### Cd2HgTe2Se (P3m1): biaxial strain in the (0001) plane required for a target mean nearest-neighbour distance

At what biaxial strain in the (0001) plane does the mean nearest-neighbour distance of Cd2HgTe2Se (P3m1) come to 2.743 Å, within 0.001 Å? This is settled by calculations with r2SCAN in VASP 6.6.1. Runs could be performed at -0.75, 0, +0.75 and +1.5 % and at no other settings.

At +1.5 %, the first run yields 2.764 Å. The result is too high, and because stretching a crystal usually moves its atoms apart, the search moves to +0.75 %, where the value is 2.757 Å. A straight line through the last two runs reaches the target at about -0.75 %. The nearest available setting, -0.75 %, gives 2.743 Å. This falls within the tolerance, which concludes the search.